The target is a volume per atom of 10.085 Å³ for CrFeO3 (R3c), with a tolerance of 0.020 Å³. We vary the biaxial strain in the (0001) plane and calculate each setting with PBE in VASP. Only the settings -1, 0, +1 and +2 % can be computed, and the search is restricted to these values.

A first run at 0 % yields 9.896 Å³. The result so far is too low, and stretching a crystal usually gives it more volume. On that basis the search continues with +1 %, which returns 9.994 Å³. Drawing a straight line through the last two results, we expect the target at about +1.9 %. The nearest setting we can use is +2 %, and it gives 10.093 Å³. The result lies within the tolerance, which completes the search after three runs.